### Pressure required for a target minimum direct gap of Cs2TiBr3Cl3 (R3m)

At which pressure does the minimum direct gap of Cs2TiBr3Cl3 (R3m) reach 2.598 eV, within 0.020 eV? Calculations with HSE06 in VASP answer this. The structures used here are those relaxed with PBEsol. Settings other than 0, 1.5, 3 and 4.5 GPa are not available.

At 0 GPa, the first result is 2.924 eV.

With the first run at an extreme setting giving too high a value, the search can continue on one side only. It continues with 3 GPa, which gives 2.680 eV.

A linear estimate from the last two runs puts the target near 4.0 GPa. The closest setting available is 4.5 GPa, which gives 2.595 eV.

The target 2.598 eV is met within the tolerance, which ends the search after three runs.

All runs described above, in order of execution:

\begin{tabular}{lr}
\hline
pressure (GPa) & minimum direct gap (eV) \\
\hline
0 & 2.924 \\
3 & 2.680 \\
4.5 & 2.595 \\
\hline
\end{tabular}